Target: volume per atom of Mn3Sn (P6_3/mmc) equal to 13.231 Å³ (tolerance 0.020 Å³). Varied: pressure. Method: PBEsol, the unnamed code. The data set contains runs at 0, 2, 4 and 6 GPa and at no other settings.

The search starts at 4 GPa, which gives 12.954 Å³.

Value so far: too low. Physically, pressure lowers the volume per atom. The search therefore moves to 0 GPa, with the result 13.244 Å³. That lies within the tolerance, so no further runs are made.